### Screening aluminium-doped crystals that contain copper for a target substitution energy

Calculations with PBEsol in the unnamed plane-wave code are run on one candidate at a time to find which of 12 aluminium-doped crystals that contain copper has a substitution energy of −0.481 eV, within 0.100 eV.

Below is the distance to the site's neighbours of each candidate, taken from earlier calculations.

```
candidate    crystal structure                      defect  mean distance to neighbours (Å)
Ni7Cu                    Fm-3m  Al-doped, cell of 32 atoms                            2.479
FeCu2SnS4                 Fmm2  Al-doped, cell of 32 atoms                            2.285
CoCuSi2                 Pmc2_1  Al-doped, cell of 32 atoms                            2.501
Cd3Cu2Sn3O8                 C2  Al-doped, cell of 32 atoms                            1.813
NiCu2SnSe4                 I-4  Al-doped, cell of 32 atoms                            2.423
Th8Cd3Cu                  P422  Al-doped, cell of 24 atoms                            2.738
InCuTe2                  I-42d  Al-doped, cell of 32 atoms                            2.663
Ga3InCu4O8                P2/m  Al-doped, cell of 32 atoms                            1.957
BaCu3O4                   Cmmm  Al-doped, cell of 32 atoms                            1.810
InCuSiSe4                  I-4  Al-doped, cell of 35 atoms                            2.400
BaCuSi2P3               P2_1/m  Al-doped, cell of 28 atoms                            2.385
NiCu                    P4/mmm  Al-doped, cell of 32 atoms                            2.505
```

In aluminium-doped crystals that contain copper, as earlier results show, a higher substitution energy mostly accompanies a larger distance to the site's neighbours. The search uses this as a guide. A first calculation, for Al-doped BaCu3O4, gives −4.442 eV. Below target. Next is Al-doped NiCu, whose distance to the site's neighbours is larger, at 2.505 Å. It returns −1.639 eV. The result falls short, so a larger distance to the site's neighbours is tried: Al-doped Th8Cd3Cu, at 2.738 Å, gives −0.510 eV. This crystal is the one sought, and the search ends.